Target: a volume per atom of 10.324 Å³ for HfTiSiGeO8 (I-4m2), with a tolerance of 0.040 Å³. We vary the pressure and calculate each case with PET-MAD-S 1.6 in UPET. The settings we can actually compute are 0, 5, 10 and 20 GPa, and no others.

Run one, at 0 GPa: 10.833 Å³. We are too high at the moment. We know that pressure lowers the volume per atom. That points to 5 GPa, which gives 10.570 Å³. A straight line through the last two runs reaches the target at about 9.7 GPa. The nearest available setting is 10 GPa, and it gives 10.341 Å³. That is inside the tolerance. No further runs are needed.